The biaxial strain in the (010) plane at which PbF2 (Pnma) reaches the wanted volume per atom

We looked for the biaxial strain in the (010) plane that brings the volume per atom of PbF2 (Pnma) to 15.99 Å³, with a tolerance of 0.02 Å³, using PBEsol in the unnamed code. Our choice was restricted to the settings we could actually run, which were -1, -0.5, 0, +0.5 and +1 %.

At 0 %, the result is 15.81 Å³. Our current value is too low. From physics we expect that stretching a crystal usually gives it more volume. Following that, we chose +0.5 %, and it gave 15.90 Å³. From a straight line through the last two runs we expect the target at about +1.00 %. The nearest setting is +1 %, giving 16.00 Å³. We stopped here, since this result is within the tolerance. In total the search took three runs.

Below is a table of all the runs mentioned above, kept in the order in which they were run.

| strain (%) | volume per atom (Å³) |
|---|---|
| 0 | 15.81 |
| 0.5 | 15.90 |
| 1 | 16.00 |